Calculations with PET-OMAD-S in UPET 0.3.1, performed for one candidate at a time, were used to find which of 9 crystals that contain gallium has a longitudinal speed of sound of 4.096 km/s, within 0.060 km/s.

The mean nearest-neighbour distance of each candidate, known from earlier calculations, is listed in the following table.

| candidate | mean nearest-neighbour distance (Å) |
|---|---|
| Ga3In2As2P3 (R3m) | 2.42 |
| AlGaCo2 (Heusler) | 2.45 |
| AlGa2InAs4 (P-4m2) | 2.48 |
| Ga2Pd (antifluorite) | 2.55 |
| GaIn4As5 (R3m) | 2.58 |
| AlGaSbP (Cm) | 2.43 |
| Ga3Sb2As (P3m1) | 2.55 |
| Ga2Ru (Fddd) | 2.55 |
| GaCu6Pb (Pmm2) | 2.54 |

Guided by earlier results for crystals that contain gallium, candidates were chosen on the basis that a larger mean nearest-neighbour distance mostly goes with a lower longitudinal speed of sound among them. Starting with AlGaCo2, we obtain a longitudinal speed of sound of 6.182 km/s. Being too high, the value calls for a larger mean nearest-neighbour distance. For GaIn4As5, with 2.58 Å, the result is 3.991 km/s. Being too low, the value calls for a smaller mean nearest-neighbour distance. For Ga3Sb2As, with 2.55 Å, the result is 4.072 km/s. With this result within the tolerance, the crystal meets the target of 4.096 km/s, and no further candidates were examined.